Calculations with PBE in VASP 6.6.1 serve to determine the biaxial strain in the (100) plane at which CrWSi2Ge2 (Amm2) reaches a density of 8.86 g/cm³, within 0.03 g/cm³. The accessible settings are limited to -2, -1, 0, +1 and +2 %, and no intermediate values can be run.

Starting at +1 %, the result is 8.59 g/cm³.

At this stage the value is too low. Given that stretching a crystal usually lowers its density, 0 % is the setting to try next, and it gives 8.73 g/cm³.

Drawing a straight line through the last two results points to about -0.9 %. At -1 %, the nearest setting available, the result is 8.87 g/cm³.

That result lies within the tolerance, so the search stops here after three runs.